## Which of the crystals that contain silicon has the wanted minimum direct gap?

The goal is a minimum direct gap of 2.94 eV, within 0.10 eV. There are 12 crystals that contain silicon to choose from, and each is calculated with PBEsol in VASP only when needed. Known from earlier calculations, the mean nearest-neighbour distance of each candidate is given in the following table.

```
candidate,structure,mean nearest-neighbour distance (Å)
HfSi3Ge2N8,C2,1.77
HfWSi2O8,Imm2,1.80
BaGaSiH,P3m1,2.12
Cd4Si2GeSnN8,P1,1.91
Hf2SiPbO8,Imm2,1.92
ZrSi2GeO8,Cm,1.81
HfGa4Si2GeO14,Cm,1.75
Si4SnC5,I-4,1.91
Si5SnN8,Pm,1.75
HfSi3C4,Amm2,1.92
Si3SnC4,Pmm2,1.92
ZrSiO4,Imm2,1.71
```

For crystals that contain silicon, the mean nearest-neighbour distance and the minimum direct gap mostly move in opposite directions in earlier results, with a larger mean nearest-neighbour distance going with a smaller minimum direct gap. The choice below follows this.

The first candidate is Hf2SiPbO8, with a minimum direct gap of 1.03 eV. With the value below the target, HfSi3Ge2N8 is chosen for its smaller mean nearest-neighbour distance of 1.77 Å. It yields 1.97 eV. Too low. A smaller mean nearest-neighbour distance is needed, so ZrSiO4 (1.71 Å) is next, giving 5.00 eV. Too high. A larger mean nearest-neighbour distance is needed, so HfGa4Si2GeO14 (1.75 Å) is next, giving 2.88 eV. The search among the candidates therefore ends with this crystal, whose result lies within the tolerance.